Screening crystals of space group C2/m for band gap

Among 11 crystals of space group C2/m, one with a band gap of 1.15 eV within 0.10 eV is sought. Candidates are calculated one after another using r2SCAN in GPAW. All structures had been relaxed with PBEsol prior to the calculations reported here. Already known for all candidates is the mean atomic mass, shown in the table below.

```
candidate   mean atomic mass (u)
FeNiW4B4                      89
MoAs2                         82
Ta2MnSnO8                     55
Ga2In3N5                      55
ZrHf2GeO8                     54
GaIn2Cu3O6                    49
Nb2WMo2                      112
Co3NiSi8                      38
Li2HF                          8
GaInO3                        47
AlIn2Cu3O6                    45
```

For crystals of space group C2/m, previous results show a smaller band gap in most cases where the mean atomic mass is higher. This relation directs the search. The first candidate is Ga2In3N5, with a band gap of 0.82 eV. The value lies below the target. The search therefore moves to GaIn2Cu3O6, with a lower mean atomic mass of 49 u, and obtains 0.81 eV. For GaIn2Cu3O6, the value departs from the target rather than approaching it. The mean atomic mass thus accounts for only part of the variation, and further candidates are needed. A result below the target calls for a crystal with a lower mean atomic mass. The next candidate, AlIn2Cu3O6 (45 u), gives 1.12 eV. This crystal is therefore the one sought, and the search ends.